The task: find the biaxial strain in the (001) plane that gives SiS2 (I-42d) a birefringence of 0.0409, within 0.0020. We use LDA in VASP 6.6.1. The available runs use -1.5, -0.75, 0, +0.75 and +1.5 %, and nothing lies in between.

A first run at +0.75 % returns 0.0211. The result lies below the target, and one run leaves the direction open. We therefore calculate at 0 % and find 0.0310. A straight line through the last two runs reaches the target at about -0.75 %. The nearest available setting is -0.75 %, and it gives 0.0414. This meets the target of 0.0409 within the tolerance, after three runs in total.